Calculations with PET-OMat-S in UPET serve to locate the pressure at which In5Ni2Ag2Bi (P3m1) reaches a lattice parameter a of 4.5606 Å, within 0.0020 Å. Runs are possible at 0, 0.5, 1, 1.5 and 2 GPa only, so the answer has to be one of these settings.

Starting at 0 GPa, the calculation gives 4.6006 Å.

The value so far is too high. Since pressure usually shortens the lattice parameters, the next setting is 1 GPa, which gives 4.5800 Å.

Linear estimation from the last two runs gives about 1.94 GPa. At 2 GPa, the closest setting available, the result is 4.5608 Å.

That result lies close enough to 4.5606 Å, so no further run is needed.